A search was made for the pressure at which the lattice parameter a of Ru (hcp) equals 2.682 Å to within 0.001 Å, using PBEsol as implemented in GPAW 26.7.0. Calculations are available only at 0, 2.5, 5, 7.5 and 10 GPa, so the search is confined to these settings.

A first run at 5 GPa produces 2.675 Å. It is known that pressure usually shortens the lattice parameters. As the result so far was too low, the search continued with 0 GPa, yielding 2.688 Å. From the last two runs, a linear estimate puts the target at roughly 2.3 GPa. The closest setting that can be used is 2.5 GPa, where the value is 2.681 Å. That result falls within the tolerance, which brought the search to an end.